**Target ionisation energy search in films with (110) faces**

This search goes through 9 films with (110) faces, calculating the ionisation energy of each in turn with PBEsol in VASP 6.6.1, until one reaches 5.1 eV within 0.1 eV. Known values of the band gap, from earlier calculations, for each candidate:

| candidate | crystal structure | film | band gap (eV) |
|---|---|---|---|
| Al2GaN3(110) | – | 9 Å, Ga at the surface | 0.367 |
| AlIn2N3(110) | – | 11 Å, Al at the surface | 0.320 |
| In5Sb3As2(110) | – | 12 Å, As at the surface | 0.439 |
| InAs(110) | zinc blende | 17.2 Å | 0.389 |
| TlBr(110) | rock salt | 4.6 Å | 3.400 |
| Mg2HgSi3N6(110) | – | 10 Å, Hg at the surface | 2.113 |
| CdZnS2(110) | I-42d | 4.0 Å | 2.399 |
| LiInSe2(110) | I-42d | 4.2 Å | 2.288 |
| CsKSe(110) | half-Heusler | 14.2 Å | 1.652 |

Among films with (110) faces, earlier results show that a larger band gap mostly goes with a higher ionisation energy, and the choice follows this. The first candidate is CsKSe(110), and its ionisation energy comes out as 3.4 eV. With the value too low, CdZnS2(110) is tried next for its larger band gap of 2.399 eV. Result: 6.1 eV. Linear estimate: a band gap near 2.122 eV. The closest remaining candidate is Mg2HgSi3N6(110) at 2.113 eV, which yields 5.7 eV. After three runs, the search ends with no crystal found. The rule behind the search, together with the results obtained, places the wanted band gap between 1.652 eV and 2.113 eV. None of the remaining untried candidates lies there. Closest: Mg2HgSi3N6(110), with 5.7 eV.